The density of SnO2 (rutile) should come to 6.692 g/cm³, within 0.010 g/cm³. The question is which biaxial strain in the (100) plane achieves this, and WC calculations in SIESTA settle it. Runs were possible at a fixed set of values, namely -3, -1.5, 0, +1.5 and +3 %.

A first run at 0 % returns 6.629 g/cm³. A known effect guides the next step: stretching a crystal usually lowers its density. The value so far is too low. So the search moves to -1.5 %. That run gives 6.695 g/cm³. This meets the target closely enough, and the search ends. Between the runs, an interpolation puts exactly 6.692 g/cm³ at about -1.43 %.